Let us find the isotropic strain at which Be2C (Fm-3m) reaches a pressure of 6.78 GPa, to within 1.00 GPa. We try settings one at a time, calculating each with the unnamed plane-wave code at the PBEsol level. Keep in mind that results can be obtained for -1, -0.5, +0.5 and +3 % only, so those are the settings we can check.

Our first try is at +0.5 %, and it comes out at -2.99 GPa.

So far the result is too low. Here it helps that compressing the lattice raises the pressure. Following that, we move to -0.5 %, which gives 3.18 GPa.

A straight line through the last two runs reaches the target at about -1.08 %. The nearest available setting is -1 %, and it gives 6.55 GPa.

This is within the tolerance, so the search ends here.